We determine, with PBEsol calculations in the unnamed plane-wave code, the uniaxial strain along z that brings the pressure of Cu3N (Pm-3m) to 2.5 GPa within 0.2 GPa. Calculations are available only at -3, -2.4, -1.8, -1.2 and -0.6 %.

We start at -3 %, which gives 4.6 GPa. It is known that stretching a crystal lowers the pressure in it. With the value so far too high, the search moves to -2.4 %, which yields 3.6 GPa. Drawing a straight line through the last two results gives about -1.74 % for the target. We use -1.8 %, the nearest available setting, and obtain 2.6 GPa. This meets the target of 2.5 GPa within the tolerance, and no further runs are needed.